**Band gap among crystals that contain cadmium**

Which of these 13 crystals that contain cadmium reaches a band gap of 0.91 eV? A miss of up to 0.06 eV is allowed. We compute the band gap of one candidate after another, using r2SCAN in VASP. Before these calculations, each crystal structure had been relaxed with LDA. We start from the mean atomic mass, which is known for all candidates:

```
candidate      structure  mean atomic mass (u)
Cd2PbO4           spinel                  70.9
Ga2Cd3GeO8            Cm                  48.4
Zn2Cd2TeSe3          R3m                  90.0
Zn8Cd2TeSe4S5         Pm                  67.6
CdSiAs2             P3m1                  72.6
CsCd4As3          P4/mmm                 100.9
GaInCd3GeO8           Cm                  51.6
Cd3HgTe3S           Imm2                 119.1
CaCdPb             P-62m                 119.9
ZrTiCd2S2O4         I4mm                  49.2
MgCd2O3               Cm                  49.5
V2ZnCdO7              C2                  35.6
MnCd4S5              R3m                  66.5
```

Earlier work on crystals that contain cadmium helps here. In those crystals, the band gap mostly falls as the mean atomic mass rises. So we pick candidates accordingly.

Start with Zn2Cd2TeSe3. The calculated band gap is 0.38 eV. Too low. The next candidate should have a lower mean atomic mass. We take Cd2PbO4 (70.9 u), which gives 0.00 eV. Cd2PbO4 does not follow the rule of thumb. Its result is further from the target. Other things besides the mean atomic mass matter, so we press on. A lower mean atomic mass should bring the value up. So we try V2ZnCdO7, at 35.6 u. The result is 2.77 eV. The last two results, joined by a straight line, point to a mean atomic mass of roughly 59.3 u. Next: MnCd4S5 (66.5 u), result 0.89 eV. So this crystal is the one sought. We stop here.